Which of 11 crystals of the CsCl type has a maximum zone-centre phonon frequency without LO shift of 262 cm⁻¹, within 7 cm⁻¹? The maximum zone-centre phonon frequency without LO shift is calculated for one candidate at a time, with PET-OMAD-S in UPET.

The bulk modulus of every candidate is known from earlier calculations. We list them below.

\begin{tabular}{lr}
\hline
candidate & bulk modulus (GPa) \\
\hline
SrTl & 27 \\
MgAg & 67 \\
LiTl & 32 \\
LuPd & 101 \\
MgTl & 38 \\
YIr & 134 \\
ZrRu & 184 \\
InRh & 157 \\
OsSi & 286 \\
AlRh & 190 \\
CsCl & 18 \\
\hline
\end{tabular}

Earlier results for crystals of the CsCl type show a trend. Those with a higher bulk modulus mostly have a higher maximum zone-centre phonon frequency without LO shift. We use this to guide the choice.

For CsCl, the first candidate, the calculated maximum zone-centre phonon frequency without LO shift is 91 cm⁻¹.

This is too low, so the next candidate has a higher bulk modulus: ZrRu, with 184 GPa. It gives 181 cm⁻¹.

This is under the target. Next is OsSi, with a higher bulk modulus of 286 GPa. The result is 257 cm⁻¹.

The result is close enough to the target of 262 cm⁻¹. This crystal is the answer, found after three runs.